Tuning the electron affinity of WMoS4 (single layer) by varying the biaxial strain in its plane

Using HSE06@PBE in GPAW, we searched for the biaxial strain in its plane at which WMoS4 (single layer) has an electron affinity of 3.890 eV, within 0.010 eV. All structures were first relaxed with PBE. Only -0.5, 0, +0.5 and +1 % are available as settings for the runs.

The first run, at 0 %, gives 3.736 eV. Since the result is too low, we tried -0.5 % to see the trend. It gives 3.661 eV. From a straight line through the last two results, the target lies at about +1.03 %. At +1 %, the closest setting, the value is 3.896 eV. This meets the target within the tolerance. The search required three runs.